## Searching crystals of three elements for a given refractive index at 589 nm

Using BEEF-vdW in VASP, I calculate the refractive index at 589 nm of one candidate at a time until one of 10 crystals of three elements reaches 2.01, within 0.02. Earlier calculations give the band gap of each candidate, listed in the table below.

```
candidate,band gap (eV)
Cu4TeSe5 (I4/m),0.0
SrSiO3 (cubic perovskite),2.5
Ag4TeSe5 (I4/m),0.0
AlAgO2 (R-3m),1.5
CdCN2 (R-3m),2.3
ZnCN2 (R-3m),2.1
ScAgO2 (R-3m),2.2
Sc2Ge2O7 (C2/m),4.3
Au4TeSe5 (I4/m),0.0
AgAuBi8 (C222),0.0
```

Among crystals of three elements, a larger band gap mostly goes with a lower refractive index at 589 nm, as earlier results show. This tells me which candidate to try. For Au4TeSe5, the first crystal I calculate, the result is 2.05. Since the value is too high, I choose a crystal with a larger band gap, namely AlAgO2 at 1.5 eV. Its result is 2.59. For AlAgO2 the result went against the rule of thumb and away from the target. This tells me that more than the band gap matters, and I go on with the search. Since the value is too high, I choose a crystal with a larger band gap, namely Sc2Ge2O7 at 4.3 eV. Its result is 2.01. That matches the target of 2.01, and I stop after three runs.